# InAs (zinc blende): setting shear modulus by share of In replaced by Ga

This search looks for the share of In replaced by Ga at which the shear modulus of InAs (zinc blende) comes to 26.7 GPa, to within 0.5 GPa. SevenNet-0 calculations, run in SevenNet. We can compute at 0, 25, 50, 75 and 100 %, and at no setting in between.

Run 1: 75 %, result 22.8 GPa. Below target. One run does not show which way to go, so 25 % is tried next: 20.1 GPa. Direction reversed. Run at 100 % returns 26.4 GPa. Done: 26.4 GPa at 100 %. Three runs in all.

The table below lists every run from this entry in order of execution.

| share replaced (%) | shear modulus (GPa) |
|---|---|
| 75 | 22.8 |
| 25 | 20.1 |
| 100 | 26.4 |